**Finding the biaxial strain in the (001) plane that gives Zn2Si (antifluorite) the wanted volume per atom**

Here the target is a volume per atom of 16.807 Å³ for Zn2Si (antifluorite), within 0.030 Å³, and the quantity we vary is the biaxial strain in the (001) plane. Calculations are done with HSE06 in the unnamed code. Keep in mind that calculations are available only at -2, -1, 0, +1 and +2 %, so the answer has to be one of these settings.

A first run at 0 % gives 17.187 Å³. So far the result is too high. Recall that stretching a crystal usually gives it more volume. Following that, we try -1 % next and obtain 17.001 Å³. Fitting a straight line to the last two results suggests -2.0 %. Rounding to the nearest available setting, we run -2 % and get 16.813 Å³. This is within the tolerance, so the search stops here.